Here the question is which of 8 selenium-doped crystals that contain fluorine gives a gap between filled and empty levels of 0.08 eV. A deviation of 0.01 eV is allowed. The gap between filled and empty levels is calculated candidate by candidate, using PBEsol in Quantum ESPRESSO 7.5.

For each candidate, the change in volume per atom has already been calculated. The values are collected below.

| candidate | crystal structure | defect | change in volume (%) |
|---|---|---|---|
| Cs4IClF2 | P4/m | Se-doped, cell of 32 atoms | 1.75 |
| Sr2AsF | P4/mmm | Se-doped, −3% biaxial strain in the (001) plane, cell of 32 atoms | -0.16 |
| Cs2IF | P4/mbm | Se-doped, cell of 32 atoms | -1.11 |
| CaF2 | fluorite | Se-doped, cell of 24 atoms | 9.18 |
| Ba2HF3 | R3m | Se-doped, cell of 24 atoms | 6.77 |
| PbClF | P4/nmm | Se-doped, cell of 24 atoms | 0.73 |
| BaBrF | P4/nmm | Se-doped, cell of 24 atoms | 0.36 |
| SrHF | I-4m2 | Se-doped, +0.75% biaxial strain in the (001) plane, cell of 24 atoms | 5.16 |

Earlier results cover selenium-doped crystals that contain fluorine. In them, the gap between filled and empty levels is mostly smaller where the change in volume per atom is larger. This helps decide which candidate to try. The first candidate is Se-doped BaBrF. Its gap between filled and empty levels comes out at 0.19 eV. That is too high. So the next crystal should have a larger change in volume per atom. The choice is Se-doped Cs4IClF2, with a change in volume per atom of 1.75 %. It gives 0.08 eV. The value lies within the tolerance. The crystal we wanted has been found.